To locate the biaxial strain in the (0001) plane giving a volume per atom of 12.817 Å³ (within 0.030 Å³) for YSc2In2N5 (R3m), a series of PET-MAD-S 1.6 calculations was run in UPET 0.3.1. The grid of settings comprised -1, 0, +1 and +2 % only.

Starting at 0 %, we obtained 12.438 Å³.

The value obtained so far was too low. Since stretching a crystal usually gives it more volume, the next run used +1 %, which gave 12.627 Å³.

The straight line through the previous two runs crossed the target at about +2.0 %. At +2 %, the setting nearest to this, the value was 12.816 Å³.

The value was within the tolerance, and the search was complete after three runs.